The aim is a volume per atom of 18.65 Å³ for Ta2O5 (I4/mmm), within 0.04 Å³, and the pressure needed for it is determined by calculation (PBEsol, VASP). Calculations can be carried out only at the following settings: 0, 2, 4 and 6 GPa.

A first run was made at 0 GPa, giving 18.88 Å³.

With the value so far being too high, the search is moved towards 2 GPa, because pressure lowers the volume per atom. This run gives 18.64 Å³. The tolerance is met, so the search is ended here.